## Choosing from crystals of space group Fddd that contain oxygen on the basis of lattice parameter b

The task is to find, among 9 crystals of space group Fddd that contain oxygen, one with a lattice parameter b of 8.09 Å to within 0.10 Å. Candidates are calculated one by one with PBEsol in VASP 6.6.1. The following table gives the known mean atomic mass of every candidate.

```
candidate  mean atomic mass (u)
LiMnO2                    23.47
Ag2SO4                    44.54
CO2                       14.67
GeO2                      34.88
SiO2                      20.03
Ag2SeO4                   51.24
SnO2                      50.24
MgMn2O4                   28.31
Li2SO4                    15.71
```

The choice is guided by earlier results for crystals of space group Fddd that contain oxygen, in which a higher mean atomic mass is mostly accompanied by a larger lattice parameter b. LiMnO2 is taken first. Its lattice parameter b is 7.96 Å. With the result below the target, GeO2 follows, having a mean atomic mass of 34.88 u, which is higher. Its result is 10.16 Å. With the result above the target, MgMn2O4 follows, having a mean atomic mass of 28.31 u, which is lower. Its result is 8.10 Å. As the value meets the target of 8.09 Å within the tolerance, the search ends with this crystal.